## Locating a crystal with a specified band gap among crystals of space group Pm that contain nitrogen

Of 12 crystals of space group Pm that contain nitrogen, the aim was to identify one with a band gap of 3.85 eV, to within 0.20 eV. The band gap was obtained with LDA in CP2K, candidate by candidate. The crystal structures had been relaxed with PBEsol before these calculations were made. Each candidate's mean atomic mass was available in advance and is shown in the table below.

| candidate | mean atomic mass (u) |
|---|---|
| Si5GeN8 | 23 |
| Si2GeN4 | 26 |
| Al3InN4 | 31 |
| AlGa2AsN4 | 37 |
| Al2Ga4Sb2PN3 | 54 |
| AlGa2SbN4 | 43 |
| Al6GaInN8 | 29 |
| Sc2Al3B3N8 | 20 |
| Y3Sc2B3N8 | 31 |
| Si3Ge3N8 | 30 |
| In2B2AsPN2 | 48 |
| Al2In4Sb2PN3 | 69 |

Earlier results for crystals of space group Pm that contain nitrogen showed that those with a higher mean atomic mass mostly had a smaller band gap, and this guided the choice of candidates.

1. For the first candidate, AlGa2SbN4, the calculation gave a band gap of 0.00 eV.
2. Since the result was too low, the next candidate was chosen with a lower mean atomic mass. This was Si5GeN8 (23 u), which gave 3.97 eV.

It was thus the crystal the search had aimed at, and no further candidates were examined.